Using FLEUR MaX-R8.1 with LDA, several runs were made to find the biaxial strain in the (0001) plane at which W2Mo2SeS7 (P3m1) has a band gap of 0.611 eV, allowing a difference of 0.010 eV. A separate method, PBE+D3(BJ), was used to relax the crystal structures before these calculations were made. No settings other than -2, -1, 0 and +1 % can be used in the calculations.

The value at 0 %, the first setting tried, is 0.587 eV. This is lower than the target. To see which direction helps, a second run is made at +1 %, with a result of 0.407 eV. The change went the wrong way. A run at -2 %, on the other side, gives 0.646 eV. The target lies between the results at -2 % and 0 %, so the next run is at -1 %, between the two. It gives 0.615 eV. This result is close enough to the target of 0.611 eV, and the search stops after four runs. Interpolation between the runs gives about -0.86 % as the setting for exactly 0.611 eV.

Below, the runs are shown together in one table, in the same order as they were carried out.

| strain (%) | band gap (eV) |
|---|---|
| 0 | 0.587 |
| 1 | 0.407 |
| -2 | 0.646 |
| -1 | 0.615 |